Finding the thickness of a film with (11-20) faces that gives HfTiTaN3 (P3m1) the wanted density of states near the Fermi level

This entry searches for the thickness of a film with (11-20) faces at which the density of states near the Fermi level of HfTiTaN3 (P3m1) is 0.488 states/eV per atom, allowing 0.004 states/eV per atom. LDA calculations in VASP supply the values. Runs are possible only at the following settings: 4.6, 6.1, 7.7 and 9.2 Å.

First run: at 4.6 Å, the value is 0.574 states/eV per atom. The starting point was the extreme setting, and the value it produced was too high. Because no setting lies further out, the remaining candidates are all on one side. Running 7.7 Å gives 0.511 states/eV per atom. The last step went the right way but not far enough, so the next run is at 9.2 Å. It gives 0.490 states/eV per atom. This lies within the tolerance of the target, so the search ends here.